For HfPtGe2 (Pmn2_1), the biaxial strain in the (001) plane that brings the in-plane stress to 1.7 GPa within 0.3 GPa was sought through calculations with PBE in VASP 6.6.1. The settings available for the runs are limited to -2, -1, +1 and +2 %.

The first run, at -1 %, gave -1.7 GPa. The result up to this point was too low. This, together with the fact that more stretching needs more tensile stress, led to +1 % being calculated next, and 1.5 GPa was obtained. The value agrees with the target of 1.7 GPa within the tolerance, and the search was therefore stopped after two runs.